Sought is the biaxial strain in the (0001) plane at which Zr2CN (R-3m) has a density of 6.835 g/cm³ (within 0.010 g/cm³). Calculations with RPBE in SIESTA are used for this. No settings other than -1, -0.5, 0, +0.5 and +1 % are accessible for the runs.

A starting run at 0 % yields 6.742 g/cm³. Because stretching a crystal usually lowers its density, a value that is too low indicates on which side the next setting should lie. The setting −0.5 % was taken and yielded 6.791 g/cm³. From a straight line through the last two results, the target is expected near −0.95 %. The run is made at −1 % and gives 6.841 g/cm³. The result lies close enough to the target, and no further runs are needed. In total, three runs were made.

For reference, all runs are collected below in the order in which they were made.

\begin{tabular}{lr}
\hline
strain (\%) & density (g/cm³) \\
\hline
0 & 6.742 \\
-0.5 & 6.791 \\
-1 & 6.841 \\
\hline
\end{tabular}